Calculations with PET-OMAD-S in UPET were run to find the pressure that brings the volume per atom of Si6GeC5 (Cm) to 11.615 Å³, within 0.050 Å³. Runs are restricted to 0, 4, 8 and 12 GPa, and no intermediate settings can be computed.

At 0 GPa, the first run gives 11.754 Å³. Because pressure lowers the volume per atom, a value that is too high calls for a move toward 4 GPa. The run there gives 11.499 Å³. Neither 0 GPa nor 4 GPa comes within the tolerance, although their results enclose 11.615 Å³ and no setting lies between them. Of the two, 4 GPa is closer, with 11.499 Å³. Interpolating linearly gives about 2.2 GPa as the point where 11.615 Å³ would be reached.